Among 10 crystals that contain aluminium, we look for a formation energy of −0.22 eV/atom, within 0.02 eV/atom. Calculations with PET-MAD-S 1.6 in UPET handle one candidate at a time. For every candidate, the mean atomic mass is already known:

| candidate | structure | mean atomic mass (u) |
|---|---|---|
| TiAl3 | I4/mmm | 32 |
| Al2Ga3InAsN5 | P3 | 44 |
| Al3GaSb2As2 | P3m1 | 68 |
| Mg6AlB3S12 | Pm | 27 |
| Al2GaInSb4 | Pm | 91 |
| Ti2AlPt | P3m1 | 79 |
| Nb6AlSb | Pm-3 | 88 |
| ScAlAs2 | P-4m2 | 55 |
| Al3GaSb3As | Cm | 74 |
| Sc2AlRu3 | P-3m1 | 70 |

For crystals that contain aluminium, the mean atomic mass and the formation energy tend to rise together. Earlier results show that a higher mean atomic mass mostly means a higher formation energy. The search follows that hint. The first calculation is for Ti2AlPt. It yields −0.46 eV/atom. That is too low, so the next candidate should have a higher mean atomic mass. The choice is Al2GaInSb4, whose mean atomic mass is 91 u. It gives −0.23 eV/atom. This crystal matches −0.22 eV/atom closely enough. The search is over.